This search looks through 10 crystals of space group Immm that contain boron for a density of 8.65 g/cm³, within 0.20 g/cm³. I ran SevenNet-l3i5 calculations in SevenNet for one candidate after another.

The candidates and their known mean atomic mass are as follows.

```
candidate,mean atomic mass (u)
Co2MoB4,36.72
TaNbB4,52.85
LaCr2B6,34.20
HfNbB4,52.44
CrB4,19.05
YCr2B6,28.64
Al2BN3,17.80
Fe2MoB4,35.84
Ru2MoB4,48.76
NiMo2B2,54.44
```

I guide the choice by a trend seen in earlier results for crystals of space group Immm that contain boron: those with a higher mean atomic mass mostly have a higher density.

1. My first calculation was for TaNbB4. It gave 9.42 g/cm³.
2. The result is above the target. Next came Ru2MoB4, with a lower mean atomic mass of 48.76 u, which gave 8.58 g/cm³.

That matches the target of 8.65 g/cm³ within the tolerance, so this is the crystal I was after.